# Finding the pressure that gives La3Si2 (P4/mbm) the wanted volume per atom

For La3Si2 (P4/mbm), I look for the pressure that brings the volume per atom to 25.097 Å³, with a tolerance of 0.070 Å³. Each run is an LDA calculation in Quantum ESPRESSO. I can only run the calculation at the following settings: 0, 1, 2, 3 and 4 GPa.

I start with a run at 0 GPa and obtain 26.149 Å³.

My result is too high at this point. Since pressure lowers the volume per atom, the next setting should be 2 GPa. It gives 25.417 Å³.

A linear estimate based on the last two runs gives about 2.9 GPa. Since 3 GPa is the nearest setting available, I run it and find 25.072 Å³.

This result lies within the tolerance of the target value, so no further run is needed.